# Finding a crystal with a chosen ionisation energy among films with (11-20) faces

In this example we had 14 films with (11-20) faces and wanted to find one with an ionisation energy of 5.032 eV, within 0.070 eV. We calculated the ionisation energy with HSE06+D3(BJ) in VASP 6.6.1, one candidate at a time. All structures had been relaxed with PBEsol before we ran the calculations described here. Before starting, we collected the band gap of every candidate from earlier calculations, as shown in the following table.

```
candidate	crystal structure	film	band gap (eV)
InN(11-20)	wurtzite	7.1 Å	1.276
ZnSe(11-20)	wurtzite	11.9 Å	3.052
GaInSbP(11-20)	R3m	8.5 Å	1.579
CdHgTeSe(11-20)	R3m	6.7 Å	1.688
Al2PN(11-20)	P3m1	3.5 Å	3.579
AlGaPN(11-20)	P3m1	3.5 Å	3.551
Al4C3(11-20)	R-3m	5.0 Å	0.893
SrCaO2(11-20)	P-6m2	5.1 Å	1.772
MgO(11-20)	wurtzite	5.0 Å	4.229
AlB2Sb2As(11-20)	P3m1	3.8 Å	1.807
Zn2Si2BiSb2As(11-20)	–	8 Å, Bi at the surface	0.581
HgCdTe2(11-20)	P3m1	9.2 Å	1.888
CdZnS2(11-20)	P3m1	3.9 Å	3.785
Cd2HgSeS2(11-20)	P3m1	8.4 Å	2.145
```

We used a trend seen in earlier results for films with (11-20) faces: those with a larger band gap mostly had a higher ionisation energy. This guided which candidate we picked.

The search started with InN(11-20). The calculation gave 5.894 eV.

This was too high, so next we chose a crystal with a smaller band gap: Zn2Si2BiSb2As(11-20), whose band gap is 0.581 eV. It gave 4.730 eV.

The last two results defined a straight line, which met the target at a band gap of about 0.761 eV. We chose Al4C3(11-20) (0.893 eV) as the closest match and obtained 5.062 eV.

This crystal met the target of 5.032 eV within the tolerance, so we stopped.